Sought: a crystal among 14 crystals that contain nickel whose density of states near the Fermi level is 0.44 states/eV per atom, within 0.02 states/eV per atom. The density of states near the Fermi level is obtained with TPSS in VASP 6.6.1, for one candidate at a time.

The mean nearest-neighbour distance of each candidate, known from earlier calculations, is listed in the following table.

```
candidate    structure  mean nearest-neighbour distance (Å)
NiSi              Pmmn                                2.345
InNi3N           Pm-3m                                2.084
TaNi3           I4/mmm                                2.547
NiW3        Cu3Au type                                2.748
CoNiSiGe          P2_1                                2.337
CoNiIrSi6         I4mm                                2.332
Ga3Ni5            Cmmm                                2.445
MnNiPdPt          Pmmm                                2.653
CoNi2PtSi4          Pm                                2.299
Ni4CuSn5          P4/m                                2.709
Al4NiPt3            R3                                2.520
NiMo3       Cu3Au type                                2.726
Ni5Si3            Cmmm                                2.350
Mn2CoNi         P4/mmm                                2.475
```

In the earlier results for crystals that contain nickel, the density of states near the Fermi level was mostly higher for crystals whose mean nearest-neighbour distance is larger. This trend guided the order in which candidates were examined.

The search begins with Mn2CoNi, which gives 0.71 states/eV per atom.

A crystal with a smaller mean nearest-neighbour distance is required, as the last value is too high. CoNi2PtSi4, whose mean nearest-neighbour distance is 2.299 Å, yields 0.27 states/eV per atom.

The straight line through the two latest results indicates a mean nearest-neighbour distance of about 2.367 Å. Among those left, Ni5Si3, at 2.350 Å, is nearest. It yields 0.44 states/eV per atom.

The target 0.44 states/eV per atom is thereby met, so this crystal was taken as the one looked for.